Finding the share of Al replaced by B that gives AlN (wurtzite) a chosen lattice parameter c

We look for the share of Al replaced by B that brings the lattice parameter c of AlN (wurtzite) to 4.9687 Å within 0.0400 Å, using PET-OMAD-S in UPET 0.3.1. The set of possible settings consists of 0, 16.7, 66.7, 83.3 and 100 % and nothing in between.

We begin with 83.3 %. The result is 4.2972 Å. That is too low, and one run does not show which way to go, so we try 66.7 %. It gives 4.3779 Å. The direction is right, the step too small. At 0 %, further on, we obtain 4.9854 Å. The result meets the target 4.9687 Å within the tolerance, and we stop here after three runs.